**Crystals of three elements screened for a target formation energy**

The question addressed here is which of 11 crystals of three elements reaches a formation energy of −2.810 eV/atom, with a tolerance of 0.100 eV/atom. It is answered by calculating the formation energy with PBEsol in SIESTA 5.4.2, candidate by candidate.

Each candidate is listed below with its previously known mean atomic mass.

| candidate | mean atomic mass (u) |
|---|---|
| Sc4In3N7 (R-3m) | 44 |
| Ga2NiAu (P3m1) | 99 |
| CdSiN2 (R3m) | 42 |
| HfNbN2 (P6_3/mmc) | 75 |
| LiLaO2 (R-3m) | 44 |
| NbVO4 (I-4m2) | 35 |
| TaNbP2 (Cc) | 84 |
| Ta3AlNi8 (R3m) | 87 |
| NbInNi2 (P4/mmm) | 81 |
| Li2CrF6 (P4_2/mnm) | 20 |
| Ge2TeSe (P4/mmm) | 88 |

For crystals of three elements, previous results show a tendency for the formation energy to be higher where the mean atomic mass is higher. This is used to guide the search. The first candidate is NbVO4, whose formation energy comes out as −2.579 eV/atom. That is too high, so the next candidate has a lower mean atomic mass: Li2CrF6, at 20 u. It gives −2.848 eV/atom. This is close enough to the target of −2.810 eV/atom, and the search concludes with this crystal after two runs.